**In search of the right pressure: the volume per atom of Th2BiN2 (I4/mmm)**

The aim here is to find the pressure at which Th2BiN2 (I4/mmm) attains a volume per atom of 22.8 Å³, to within 0.1 Å³. The answer comes from calculations with SCAN, run in VASP 6.6.1. Within this study, a crystal can be computed at 0, 1, 2 and 4 GPa only.

A first calculation at 0 GPa yields 23.2 Å³. It is well established that pressure lowers the volume per atom. As the current result was too high, the setting 1 GPa was the sensible next choice, and it returned 22.8 Å³. The result falls within the tolerance, which concludes the search.